Zn5TeS4 (I-4m2): the biaxial strain in the (001) plane that gives a minimum direct gap of 1.049 eV within 0.010 eV is sought. Each run uses LDA in VASP. The grid of settings is fixed at -4.5, -3, -1.5 and 0 %, so every run has to use one of these.

Run 1: -1.5 %, result 1.122 eV. Above target. One run does not show which way to go, so -4.5 % is tried next: 0.978 eV. Drawing a line through the last two results gives about -3.0 %. At -3 % the result is 1.056 eV. This is within tolerance of the target, so the search ends.

Below is each run from this entry, listed in the order it was made.

```
strain (%)  minimum direct gap (eV)
-1.5                          1.122
-4.5                          0.978
-3                            1.056
```